The task is to find, among 9 crystals that contain cadmium, one with a longitudinal speed of sound of 2.87 km/s, within 0.10 km/s. Candidates are calculated one by one with vdW-DF-C09 in SIESTA.

Below is the mean nearest-neighbour distance for each candidate, taken from earlier calculations.

```
candidate,mean nearest-neighbour distance (Å)
BaCd2TeC (P3m1),2.5987
CdPbSeS (R3m),2.8272
CdMoSiO6 (P312),1.8717
Ca4ZnCdN4 (Cmmm),2.1308
CdSb2 (Pna2_1),2.7854
HfCd2 (cubic Laves),2.9387
Cd2Si (antifluorite),2.7695
HfCdMoO6 (P312),1.9866
CsKCdSe2 (P-4m2),3.0116
```

Earlier results for crystals that contain cadmium show a trend. Those with a larger mean nearest-neighbour distance mostly have a lower longitudinal speed of sound. This guides the choice. For CdSb2, the first candidate, the calculation gives 3.33 km/s. Too high. Next comes a crystal with a larger mean nearest-neighbour distance, HfCd2 (2.9387 Å). Result: 4.07 km/s. With HfCd2 the result got worse, not better. So the mean nearest-neighbour distance is not the whole story. The search continues. Since the result is too high, the next candidate has a larger mean nearest-neighbour distance. This is CsKCdSe2, with 3.0116 Å. Its result: 2.94 km/s. This is the crystal that was sought.